## Adjusting the share of Hf replaced by Sc to obtain a chosen density for HfN (rock salt)

In this section I look for the share of Hf replaced by Sc that brings the density of HfN (rock salt) to 11.6 g/cm³, within 0.5 g/cm³, with calculations done in the unnamed code at the PBEsol level. Only the settings 0, 25, 50, 75 and 100 % were available for the runs.

The first run, at 0 %, gives 14.0 g/cm³. Run one used an end setting and came out too high. That leaves settings on one side only. Next is 50 %, which gives 9.3 g/cm³. From a linear estimate based on the last two runs, the target should be reached at about 26 %. Running at the nearest available setting, 25 %, gives 11.7 g/cm³. Since this result lies within the tolerance, the search was complete after three runs.